Here we look for a strain along [100] under uniaxial stress that brings the mean nearest-neighbour distance of RbTe (Pbam) to 3.234 Å. The tolerance is 0.001 Å. The runs use r2SCAN in VASP. Pick from 0, +0.8, +1.6 and +2.4 %. Those are the only settings we can run.

The first try is at 0 %, and it gives 3.229 Å. With the value too low, we look to what we know: stretching a crystal usually moves its atoms apart. This points to +1.6 %, which gives 3.241 Å. Draw a straight line through the last two results. It hits the target near +0.67 %. We run at +0.8 %, the closest setting we have, and get 3.234 Å. The search ends here, after three runs, since this result meets the target within the tolerance.